A series of r2SCAN calculations with VASP was used to identify the share of Al replaced by In at which the density of Al4GaSb5 (Imm2) comes to 4.80 g/cm³, within 0.06 g/cm³. Calculations are available only at the following settings: 0, 25, 50, 75 and 100 %.

At 100 %, the calculation gives 5.57 g/cm³. A value above the target at the limiting setting restricted the search to the settings on the opposite side. Accordingly, 50 % was chosen for the second run, and it gave 5.07 g/cm³. Drawing a straight line through the two most recent runs gives an estimate of about 23 %. The nearest setting available is 25 %, which yields 4.77 g/cm³. The result is within the tolerance, so no further runs were required.